Sought here is the biaxial strain in the (100) plane that gives Ta2O5 (Pmmn) a volume per atom of 13.67 Å³ within 0.03 Å³. The values come from r2SCAN in the unnamed code. At settings other than -1.6, -0.8, 0, +0.8 and +1.6 %, no runs can be done.

With +1.6 % as the starting point, the value is 14.09 Å³. It is known that stretching a crystal usually gives it more volume. With the current value too high, that points to +0.8 %, and the run there gives 13.95 Å³. A straight line through the last two runs reaches the target at about -0.80 %. The nearest available setting, -0.8 %, gives 13.68 Å³. The target of 13.67 Å³ is met within the tolerance, and the search is complete after three runs.

Each run named in the text is listed here, earliest first.

| strain (%) | volume per atom (Å³) |
|---|---|
| 1.6 | 14.09 |
| 0.8 | 13.95 |
| -0.8 | 13.68 |